The question is this. At what biaxial strain in the (0001) plane does the density of Ga2TeSe (R3m) reach 5.51 g/cm³, within 0.01 g/cm³? We answer it with r2SCAN+D3(BJ) calculations in VASP 6.6.1. Calculations can be run at -3.6, -2.4, -1.2 and 0 %, and at no other setting.

Run one, at 0 %, returns 5.24 g/cm³. The result so far is too low. Physics gives a guide here: stretching a crystal usually lowers its density. Following it, we choose −2.4 % and obtain 5.41 g/cm³.

A linear estimate from the last two points puts the target near −3.8 %. We run at −3.6 %, the closest setting on offer, and get 5.52 g/cm³. That is close enough to 5.51 g/cm³. The search stops after three runs.